# Matching the density of GaPt3 (Cu3Au type) to a target through the strain along [001] under uniaxial stress

Using GPAW and PBE, we sought the strain along [001] under uniaxial stress at which the density of GaPt3 (Cu3Au type) comes to 17.70 g/cm³, with a tolerance of 0.01 g/cm³. No setting other than 0, +1.5, +3 and +4.5 % can be run.

Starting at 0 %, we obtain 17.78 g/cm³.

+1.5 % is run next, because the value is too high and stretching a crystal usually lowers its density. It gives 17.70 g/cm³. The target, 17.70 g/cm³, is met within tolerance, and the search ends.